For CoH2O2 (P-3m1), I searched for the biaxial strain in the (0001) plane that gives a strain normal to the plane of -1.410 % within 0.100 %, using r2SCAN+rVV10 in VASP. Only -1.6, -0.8, +0.8 and +1.6 % can be run, and nothing in between.

The initial calculation at -1.6 % gives 1.447 %. Current result: too high. A crystal that is stretched in a plane usually gets thinner across it, so the correction points one way, and -0.8 % is the next run. It gives 0.702 %. From a linear estimate the target lies at about +1.47 %, so next is +1.6 %, the closest available. It gives -1.343 %. That is close enough to -1.410 % to be within the tolerance, so no further runs are needed.